At which pressure does the mean nearest-neighbour distance of PtReS4 (P2/m) reach 2.3854 Å, within 0.0007 Å? This question is answered by calculations with rev-vdW-DF2 in CP2K. Each run must use one of the following settings: 0, 1, 2 and 4 GPa.

Starting at 0 GPa, the value comes out as 2.3909 Å.

Because the current value is too high and pressure usually brings the atoms closer together, the setting is moved accordingly. The run at 1 GPa gives 2.3870 Å.

The result approached the target but did not reach it. The next run, at 4 GPa, gives 2.3766 Å.

The target is bracketed by the runs at 1 GPa and 4 GPa. A run at 2 GPa, which lies between them, gives 2.3834 Å.

No available setting meets the tolerance. The target of 2.3854 Å falls between the results for the neighbouring settings 1 GPa and 2 GPa, and the closest result is that of 1 GPa, namely 2.3870 Å. Linear interpolation between the two places the target at about 1.4 GPa.